The target is a density of 4.96 g/cm³ ± 0.01 g/cm³ for Ti (hcp). The pressure is varied, and each setting is evaluated with PBEsol in VASP 6.6.1. Runs can be carried out at 0, 1.5, 3 and 4.5 GPa and at no other settings.

At 0 GPa, the first calculation yielded 4.78 g/cm³. It is known that pressure raises the density. Because the current value is too low, 1.5 GPa was chosen next, and it yielded 4.84 g/cm³.

Joining the last two results by a straight line puts the target at roughly 4.5 GPa. At 4.5 GPa, the nearest available setting, the result was 4.95 g/cm³. This is within the tolerance of the target, and the search was ended after three runs.